Screening crystals that contain zinc for a target maximum zone-centre phonon frequency without LO shift

Using SIESTA with PBEsol, 13 crystals that contain zinc are screened one at a time for a maximum zone-centre phonon frequency without LO shift of 489.9 cm⁻¹, within 20.0 cm⁻¹.

Earlier calculations give the bulk modulus for every candidate, as listed below.

| candidate | structure | bulk modulus (GPa) |
|---|---|---|
| ZnCd3Te2Se2 | P3m1 | 47.74 |
| LaZn | CsCl type | 49.26 |
| ZnSnTe2 | R-3m | 53.52 |
| CaZn2SbAs | P3m1 | 57.80 |
| Zn2TeS | P3m1 | 62.18 |
| Zn4TeSe3 | P-43m | 57.15 |
| ScZn3B | Pm-3m | 104.33 |
| ZnCdSeO | I2_12_12_1 | 82.66 |
| Zn2PbBi | Pm | 57.51 |
| ZnWN2 | P6_3/mmc | 308.95 |
| ZnCdCl4 | I-4 | 8.57 |
| ZnHg2S3 | P3m1 | 74.44 |
| Lu2ZnS4 | spinel | 73.98 |

Among crystals that contain zinc, a higher bulk modulus has mostly gone with a higher maximum zone-centre phonon frequency without LO shift in earlier results, and the search uses this as a guide.

First up is CaZn2SbAs, at 202.4 cm⁻¹. With the result too low, the search moves to ZnCdSeO, whose bulk modulus is 82.66 GPa, a higher value. It yields 483.3 cm⁻¹. The crystal meets the requirement, so no further candidates are checked. Total: two runs.